Calculations with rev-vdW-DF2 in VASP were performed for one candidate at a time, in order to identify among 8 films that contain tin one whose electron affinity is 4.46 eV, within 0.10 eV. The geometries were taken from an earlier relaxation with PBE.

Earlier calculations have provided the band gap for each candidate. These values are given below.

| candidate | crystal structure | film | band gap (eV) |
|---|---|---|---|
| SiGe2Sn(11-20) | R3m | 4.2 Å, H-capped | 1.714 |
| SnSiO4(100) | Pmn2_1 | 9.0 Å | 0.277 |
| SnS(110) | Pnma | 3.8 Å | 1.002 |
| GeSn(110) | zinc blende | 11.0 Å, H-capped | 0.241 |
| TiSnO4(100) | Cmmm | 10.0 Å | 0.926 |
| Ge2SnTe3(11-20) | – | 13 Å, Sn at the surface | 0.160 |
| Mg2TiSnO6(0001) | – | 9 Å, Sn at the surface | 1.964 |
| SiGe4Sn(11-20) | P3m1 | 4.1 Å, H-capped | 1.680 |

Earlier results for films that contain tin show that those with a larger band gap mostly have a smaller electron affinity. This relation was used to guide the choice of candidates.

For SiGe2Sn(11-20), the first candidate, the calculation gave 3.43 eV.

Too low a result led to the choice of a crystal with a smaller band gap, namely SnS(110) (1.002 eV), which yielded 4.40 eV.

The result matches the target of 4.46 eV, and the search among the crystals was ended.